This entry tracks a search for the biaxial strain in the (0001) plane that brings the c-axis lattice thermal conductivity at 300 K of Si3Ge (P3m1) to 48.1 W/(m K), within 0.4 W/(m K), using PET-OMat-S calculations in UPET 0.3.1. Calculations are available only at the following settings: -1.6, -0.8, 0, +0.8 and +1.6 %.

Starting from 0 %, the first result is 50.6 W/(m K).
The value is above the target. With only one point the direction is not yet known, so we tried −0.8 % next and got 52.5 W/(m K).
A straight-line estimate through the last two runs lands at about +1.05 %. Since +0.8 % is the nearest available setting, that was run next, giving 48.3 W/(m K).
This is within the tolerance of the target, so the search stops here after three runs.